The question is which of 12 crystals that contain platinum has a bulk modulus of 101 GPa, to within 4 GPa. Candidates are calculated one after the other with SevenNet-l3i5 in SevenNet. For each candidate, earlier calculations provide the volume per atom. They are summarised below.

```
candidate   structure  volume per atom (Å³)
Ga2Pt3Sn2          Cm                19.593
Pt2NCl           P4_2                21.612
CoPd2PtSi4         Pm                14.288
PdPtGe          P-62m                15.778
Co2NiPt          Amm2                12.166
MnFeNi9Pt        Amm2                11.349
Y4Ni3PtSb4      P-43m                22.140
CuPtIrRu         P4mm                14.172
AuPt             R-3m                16.810
CoPtSi4        P4/mmm                14.266
Al8CuPtRu6       Pmmm                13.731
Al3NiPt          P3m1                15.029
```

Earlier work on crystals that contain platinum links the volume per atom to the bulk modulus inversely. Where the volume per atom is larger, the bulk modulus mostly falls. This guides the selection. For the first candidate, AuPt, the bulk modulus is 191 GPa. The target lies below this value. The next crystal should have a larger volume per atom, and Y4Ni3PtSb4, at 22.140 Å³, is chosen. Its result is 99 GPa. This crystal is therefore the one sought, and the search ends.